The task is to find out at which strain along [0001] under uniaxial stress the mean nearest-neighbour distance of Si7PbC8 (P3m1) equals 1.9186 Å, within 0.0010 Å, using calculations with PET-MAD-S 1.6 in UPET. One practical point before we go on: calculations can be done only at -0.75, 0, +0.75 and +1.5 %.

At 0 %, the first calculation gives 1.9028 Å. Our result is too low, so we need to move the setting. We know that stretching a crystal usually moves its atoms apart. That points us to +0.75 %, which gives 1.9109 Å. With a straight line through the two latest results, we expect the target near +1.46 %. The nearest setting we have is +1.5 %, and there we get 1.9188 Å. This falls within the tolerance, so the search is finished.